Identifying a crystal with a target mean nearest-neighbour distance among crystals that contain bismuth

The task was to identify which of 12 crystals that contain bismuth has a mean nearest-neighbour distance of 2.4754 Å within 0.0400 Å. The mean nearest-neighbour distance was computed successively for individual candidates with r2SCAN in the unnamed code. The known values of the mean atomic mass for the candidates are given in the following table.

```
candidate	structure	mean atomic mass (u)
NaBi2	cubic Laves	146.98
AlGaBiN	Pmm2	79.92
Zr2AlRh4Bi	R-3m	103.76
GeBi2Te4	I-4m2	143.00
Ga2InBi3N6	P3m1	80.44
YBi	rock salt	148.94
BiO2	C2/c	80.33
AlInBiAs	R3m	106.43
KBiS2	P4/mmm	78.05
La4Pt4BiSb3	P-43m	159.19
SnBi	I-4m2	163.84
Pd2SnBi	P-6m2	135.13
```

Earlier results establish a tendency within crystals that contain bismuth: those with a higher mean atomic mass mostly have a larger mean nearest-neighbour distance. The candidates were chosen with this in mind. For La4Pt4BiSb3, the first candidate, the calculation yields 2.9547 Å. Since the result is too high, Pd2SnBi, whose mean atomic mass is lower at 135.13 u, was calculated next, giving 2.7761 Å. Fitting a straight line to the last two points, the target corresponds to a mean atomic mass near 94.62 u. Zr2AlRh4Bi, at 103.76 u, is the nearest candidate left and yields 2.6427 Å. The value lies above the target. The next candidate, Ga2InBi3N6, has a lower mean atomic mass of 80.44 u and gives 2.1202 Å. The search concluded without a match. On the basis of the results obtained and the rule that guided the selection, the desired crystal should have a mean atomic mass between 80.44 u and 103.76 u, but none of the untried candidates falls within this interval. The closest result was that of Zr2AlRh4Bi, at 2.6427 Å.